# Picking one of the crystals that contain indium by its width of the top valence band

Using PBEsol in the unnamed plane-wave code, we calculate the width of the top valence band of 11 crystals that contain indium, one at a time, until we find one at 1.30 eV within 0.08 eV.

The table below gives the volume per atom for each candidate, taken from earlier calculations.

```
candidate     structure  volume per atom (Å³)
CdIn2Te4            I-4                  34.5
Cs2NaInH6         Fm-3m                  16.6
In2HgTe4            I-4                  34.4
InP               Pm-3n                  31.6
In2S3          corundum                  22.0
InP         zinc blende                  25.4
InP            wurtzite                  25.4
In2Ge2O7           C2/m                  13.0
Rb2InAgCl6        Fm-3m                  27.4
TlInTe2          I4/mcm                  31.5
InHO2            Pmn2_1                   9.9
```

For crystals that contain indium, earlier results point to a simple trend: the volume per atom and the width of the top valence band tend to rise together, so a larger volume per atom mostly means a larger width of the top valence band. That trend guides our choice.

First up is In2Ge2O7. Its width of the top valence band is 0.25 eV. Too low. The next candidate should have a larger volume per atom, so we pick In2S3, with 22.0 Å³, and get 0.46 eV. The value lies below the target, so we turn to TlInTe2, whose volume per atom of 31.5 Å³ is larger. It comes out at 1.22 eV. So this crystal is the one we were searching for, and we can stop here.